Finding a crystal with a target net spin moment per atom among crystals of four elements

The task is to pick out, from 13 crystals of four elements, one that has a net spin moment per atom of 1.051 μB within 0.050 μB. We calculate the net spin moment per atom for a single candidate at a time with WC, run in GPAW 26.7.0. It is important to know that the atomic positions and cell shapes came from an earlier relaxation with PBEsol.

For each candidate we also know the density of states near the Fermi level from previous calculations. These values are collected in the following table.

```
candidate    structure  DOS within 0.2 eV of the Fermi level (states/eV per atom)
Co4PdPt2Rh        P2/m                                                       1.11
Fe5Co3NiPt        P4mm                                                       0.86
Mn3In2Re3C2       Pmmm                                                       0.83
LaRuBi2O6           R3                                                       0.47
MnAlNiIr          Pmmm                                                       0.43
Co3NiPtRu5        P4mm                                                       1.29
Ta2Nb2CrN5       P-6m2                                                       0.30
Sr2TiReO6        Fm-3m                                                       0.41
MnCu2SnS4        I-42m                                                       0.16
VAuSeO            Pmm2                                                       0.59
TiAlSb2O6         Pmm2                                                       0.20
MnFeCo3Ni3       P-4m2                                                       1.17
AlGaFe4B4         Cmmm                                                       0.49
```

To choose among the candidates, we rely on earlier results for crystals of four elements. In those, a higher density of states near the Fermi level has mostly been accompanied by a larger net spin moment per atom.

We begin with MnFeCo3Ni3, whose net spin moment per atom comes out as 1.354 μB. This is too high, so we next try a crystal with a lower density of states near the Fermi level: Co4PdPt2Rh, whose density of states near the Fermi level is 1.11 states/eV per atom. It gives 1.097 μB. So this is the crystal we were looking for, with a result close enough to 1.051 μB. The search took two runs.